Band gap of WTe2 (P6_3/mmc) as a function of number of layers

Target: a band gap of 0.98 eV (within 0.01 eV) for WTe2 (P6_3/mmc). The number of layers is varied and each setting is calculated with rev-vdW-DF2 in Quantum ESPRESSO 7.5. The entries for this crystal cover 1, 2, 3 and 4 layers and no other settings.

First run: 4 layers, giving 0.85 eV.

Because the first run, at the end of the range, gave too low a value, all remaining candidates lie on one side. The next is 3 layers, with a result of 0.89 eV.

The change was in the right direction but too small. A run further on, at 2 layers, gives 0.98 eV.

This value is close enough to 0.98 eV, so no further runs are needed. Total: three runs.